The target is a density of states near the Fermi level of 0.801 states/eV per atom, within 0.020 states/eV per atom, among 9 crystals of space group Fm-3m. Each candidate is calculated separately with PBE in VASP 6.6.1. The structures were relaxed beforehand with LDA.

The mean atomic mass of each candidate is already known:

```
candidate,mean atomic mass (u)
Sr2HfFeO6,50.6
AlW3,144.6
La2RuSbO6,59.7
Ba2ScSbS6,63.4
Ba2SbPS6,62.0
Sr2LaHfO6,58.9
CoW3,152.6
La2CoRuO6,53.4
Ba2FeI6,121.3
```

Earlier results for crystals of space group Fm-3m show that those with a higher mean atomic mass mostly have a higher density of states near the Fermi level. This guides the choice.

For Ba2FeI6, the first candidate, the density of states near the Fermi level is 0.766 states/eV per atom. Too low. Moving to a higher mean atomic mass, the next candidate is AlW3 (144.6 u), which yields 0.800 states/eV per atom. Being close enough to 0.801 states/eV per atom, this crystal ends the search.